I have 11 crystals of space group P3m1 that contain palladium to choose from, and I want one with a density of states near the Fermi level of 1.18 states/eV per atom within 0.04 states/eV per atom. I compute the density of states near the Fermi level for one candidate at a time, with PBEsol in Quantum ESPRESSO. The table below gives the mean nearest-neighbour distance of each candidate, as known from earlier calculations.

```
candidate  mean nearest-neighbour distance (Å)
CoNi2Pd                                 2.4597
NiPdPt                                  2.5743
CoNiPd                                  2.4706
CuAuPdSn2                               2.6656
Co3PdPt2                                2.5314
CuPd2Sb                                 2.6185
Mn2Co3Pd                                2.4304
In2NiAgPd                               2.6245
Mn2PdSe2S                               2.5027
PdTeSe                                  2.6039
AgAuPdSn2                               2.7294
```

For crystals of space group P3m1 that contain palladium, the density of states near the Fermi level is mostly lower where the mean nearest-neighbour distance is larger, according to earlier results. This guided my choice. First I calculated In2NiAgPd, and the density of states near the Fermi level is 0.52 states/eV per atom. The value is below the target. I therefore chose Mn2PdSe2S, with its smaller mean nearest-neighbour distance of 2.5027 Å, and got 0.34 states/eV per atom. The result for Mn2PdSe2S moved away from the target, against the rule of thumb, so the mean nearest-neighbour distance is not all that counts. I continue the search. Since the result is too low, I moved to Mn2Co3Pd, whose mean nearest-neighbour distance is smaller at 2.4304 Å. The result is 1.19 states/eV per atom. The calculation for Mn2Co3Pd gives 1.19 states/eV per atom, which meets the target. I needed three runs.